Which of 10 films with (110) faces has an ionisation energy of 6.5 eV, to within 0.1 eV? I answer it with LDA in CP2K 2026.2, one candidate after another. For the structures, I rely on relaxations done with r2SCAN before the present calculations.

From earlier calculations, the candidates have the following values of band gap.

```
candidate	crystal structure	film	band gap (eV)
AlCuS2(110)	I-42d	3.7 Å	2.70
Cs3AlF6(110)	Fm-3m	13.0 Å	4.86
MgSnAs2(110)	I-42d	8.6 Å	0.87
ZnSiP2(110)	I-42d	7.6 Å	0.94
SiGe(110)	Imm2	3.4 Å, H-capped	1.85
Zn2CdS3(110)	Cmc2_1	5.8 Å	2.21
SnSeS(110)	Imma	8.0 Å	0.58
ZrO2(110)	I4_1/amd	7.1 Å	3.15
ZnO(110)	zinc blende	8.1 Å	1.21
ZnS(110)	zinc blende	7.6 Å	2.36
```

The choice follows a trend from earlier results for films with (110) faces: a larger band gap mostly comes with a higher ionisation energy.

The first candidate is ZnS(110), with an ionisation energy of 6.1 eV. The result falls short, so a crystal with a larger band gap comes next. For ZrO2(110) (3.15 eV) I get 6.2 eV. Since the result lies below the target, I pick Cs3AlF6(110), whose band gap is larger at 4.86 eV. It gives 6.5 eV. This lies within the tolerance, so the search ends with this crystal after three runs.